### Searching crystals that contain hafnium for a chosen mean nearest-neighbour distance

The task is to find which of 12 crystals that contain hafnium has a mean nearest-neighbour distance of 2.071 Å, within 0.030 Å. We shall calculate the mean nearest-neighbour distance with r2SCAN+D3(BJ)-ATM in the unnamed plane-wave code, taking one candidate after another.

Before we start, here is the mean atomic mass of each candidate, which is known in advance.

| candidate | mean atomic mass (u) |
|---|---|
| HfSe2 (CdI2 type) | 112.14 |
| Hf3WO8 (Immm) | 70.61 |
| Hf4C3O (R-3m) | 95.75 |
| ZrHfGe2O8 (Cm) | 45.25 |
| Sr2CaHf3O9 (P4/mmm) | 59.65 |
| Hf2SiGeO8 (I-4m2) | 48.81 |
| Hf3Mo3C2N4 (P-3m1) | 75.28 |
| HfTiV2O8 (Imm2) | 38.02 |
| HfO2 (P4_2/nmc) | 70.16 |
| HfZnO3 (R-3) | 58.37 |
| Zr3HfO8 (C222) | 48.35 |
| Ba3Hf2Te7 (I4/mmm) | 138.51 |

We can use earlier results for crystals that contain hafnium here: those with a higher mean atomic mass mostly have a larger mean nearest-neighbour distance, so this guides the choice.

The search starts with Hf3Mo3C2N4, for which we obtain 2.238 Å. That is too high, so we pick a crystal with a lower mean atomic mass: Sr2CaHf3O9, whose mean atomic mass is 59.65 u. It gives 2.214 Å. The result is above the target, so the next candidate should have a lower mean atomic mass. We choose Zr3HfO8, with 48.35 u, and get 2.065 Å. That falls within the tolerance, so the search among the crystals is complete.